Sought: the pressure that gives Al2Au (antifluorite) a volume per atom of 18.18 Å³ ± 0.04 Å³. Method: PET-OMat-S. Program: UPET 0.3.1. Calculations are available only at 0, 1.5, 3 and 6 GPa.

Starting at 6 GPa, the value obtained is 17.62 Å³. The result is too low. The next setting, 1.5 GPa, was taken on the side indicated by the fact that pressure lowers the volume per atom. It gave 18.15 Å³. This satisfies the tolerance for the target value 18.18 Å³, and the search ends after two runs.